## Finding the strain along [001] under uniaxial stress that gives FeCoNiPt (Pmmm) a target uniaxial stress

We look for the strain along [001] under uniaxial stress that brings the uniaxial stress of FeCoNiPt (Pmmm) to 1.4 GPa, with a tolerance of 0.3 GPa. Each run uses PET-OMat-S in UPET. Only the settings -1.6, -0.8, +0.8 and +1.6 % are available for runs.

A first calculation at +1.6 % gives 3.2 GPa.
So far the result is too high. We know that more stretching needs more tensile stress. This tells us which side to search, and the next run uses +0.8 %, which gives 1.6 GPa.
This lies within the tolerance, so the search stops.